At which pressure does the density of CoCu2Sn (Heusler) come to 9.662 g/cm³, within 0.020 g/cm³? The search answers this with PBEsol calculations in VASP 6.6.1. Calculations are available only at 0, 2, 4 and 8 GPa.

Run 1 is at 0 GPa and gives 9.533 g/cm³.

A result that is too low calls for a change of setting. The change is chosen because pressure raises the density. 2 GPa is taken next. It yields 9.658 g/cm³.

The result matches the target of 9.662 g/cm³ within the tolerance. No further run is needed.